Our goal here: a density of 4.136 g/cm³ for LiZnP (half-Heusler), within 0.050 g/cm³, by choosing the right share of P replaced by As. All runs are done with PBE in VASP 6.6.1. You can pick from 0, 25, 50, 75 and 100 %, and no other settings are possible for the runs.

The first setting is 0 %, which gives 3.610 g/cm³.

The first run, at the outermost setting, gave a value that is too low. With that, the search can only move in one direction. Next comes 25 %, with a result of 3.881 g/cm³.

Fitting a straight line to the last two points gives about 49 %. The closest setting we can use is 50 %, with a result of 4.135 g/cm³.

This value is close enough to the target, and we stop after three runs.

To keep track of what was done, the runs are summarised here in the order they were made.

```
share replaced (%)  density (g/cm³)
0                             3.610
25                            3.881
50                            4.135
```